Among 14 chlorine-doped crystals, which has a substitution energy of 1.277 eV, within 0.200 eV? To find out, we calculated the substitution energy of one candidate at a time with PBE in Quantum ESPRESSO. For each candidate, the distance to the site's neighbours is already known from earlier calculations, as listed below.

```
candidate	crystal structure	defect	mean distance to neighbours (Å)
CdTe	zinc blende	Cl-doped, cell of 32 atoms	2.9211
Ti4C3N	R-3m	Cl-doped, cell of 32 atoms	2.3828
Pb2SeS	R-3m	Cl-doped, cell of 28 atoms	3.1873
LaRu3B2	P6/mmm	Cl-doped, cell of 36 atoms	2.3536
KAuF4	I4/mcm	Cl-doped, cell of 24 atoms	2.2514
Li2Se	antifluorite	Cl-doped, cell of 48 atoms	2.7445
La2O3	P-3m1	Cl-doped, cell of 30 atoms	2.7646
NaBr	rock salt	Cl-doped, cell of 32 atoms	2.9257
RhO2	P4_2/mnm	Cl-doped, cell of 24 atoms	2.2149
Cd4Se3S	P-43m	Cl-doped, cell of 32 atoms	2.8779
Ta2O5	Cmmm	Cl-doped, cell of 28 atoms	2.4763
TaNb3O8	Cmmm	Cl-doped, cell of 24 atoms	2.5184
BaSr2Ti3O9	P-3m1	Cl-doped, cell of 30 atoms	2.4419
MgZnO2	P-6m2	Cl-doped, cell of 32 atoms	2.3727
```

In earlier results for chlorine-doped crystals, the distance to the site's neighbours and the substitution energy mostly move in opposite directions, so that a larger distance to the site's neighbours goes with a lower substitution energy. We use this to pick candidates. For the first candidate, Cl-doped Ti4C3N, the calculation yields a substitution energy of 3.305 eV. This is above the target, so we turned to Cl-doped Li2Se, whose distance to the site's neighbours of 2.7445 Å is larger. Its result is 1.297 eV. This crystal satisfies the target of 1.277 eV, which ends the search.